Finding the pressure at which InAgPCl (P-6m2) reaches a set Fermi velocity

Aim: find the pressure at which the Fermi velocity of InAgPCl (P-6m2) reaches 5.681 ×10⁵ m/s, within 0.020 ×10⁵ m/s. Calculations with SCAN in VASP answer this. The available settings are 0, 2, 4 and 6 GPa. No other setting can be run.

The search starts at 0 GPa. The result is 5.562 ×10⁵ m/s.

The value from the first run is too low. That run used an extreme setting, so only one direction is left. We take 2 GPa next. The result is 5.679 ×10⁵ m/s. The target 5.681 ×10⁵ m/s is met within the tolerance. The search ends here.